Using SevenNet-l3i5+D3(BJ) in SevenNet, we calculate the change in volume per atom of 12 point defects in crystals that contain calcium one at a time until one reaches 6.48 %, within 0.20 %.

Previous calculations supply the distance to the site's neighbours for all candidates, which the table shows.

| candidate | crystal structure | defect | mean distance to neighbours (Å) |
|---|---|---|---|
| Ca3GeO | Pm-3m | P-doped, cell of 40 atoms | 2.5646 |
| CaCl2 | R-3m | Br-doped, cell of 48 atoms | 2.8865 |
| Ca2H2BrCl | P4mm | Se-doped, cell of 24 atoms | 2.9291 |
| Ca3PbO | Pm-3m | Cl-doped, cell of 35 atoms | 2.6225 |
| CaF2 | Pnma | Bi-doped, cell of 24 atoms | 2.5123 |
| CaP | P-62m | Pb-doped, cell of 36 atoms | 2.5311 |
| SrCa4S5 | R-3m | As-doped, cell of 30 atoms | 2.8769 |
| CaAl2O4 | P2_1/m | Sr-doped, cell of 28 atoms | 2.4923 |
| CaTiO3 | Pnma | 12.5% Ta | 1.9848 |
| K2CaC2O6 | R-3m | 12.5% Al | 1.6861 |
| CaHF | half-Heusler | Ba-doped, cell of 24 atoms | 2.5370 |
| Ca3BN3 | P4/mmm | Si-doped, cell of 28 atoms | 1.8666 |

For point defects in crystals that contain calcium, earlier results link a larger distance to the site's neighbours to a smaller change in volume per atom in most cases. We let this steer the search.

We begin the search with P-doped Ca3GeO and obtain 4.87 %. The value is too low. Next comes Sr-doped CaAl2O4, whose distance to the site's neighbours of 2.4923 Å is smaller, and it gives 1.97 %. The result for Sr-doped CaAl2O4 moves away from the target, against the rule of thumb, so the distance to the site's neighbours does not decide everything. Since the value lies below the target, we move to a smaller distance to the site's neighbours and take Si-doped Ca3BN3, at 1.8666 Å. It yields 6.53 %. The result lies within the tolerance of the target, which makes this the crystal we seek.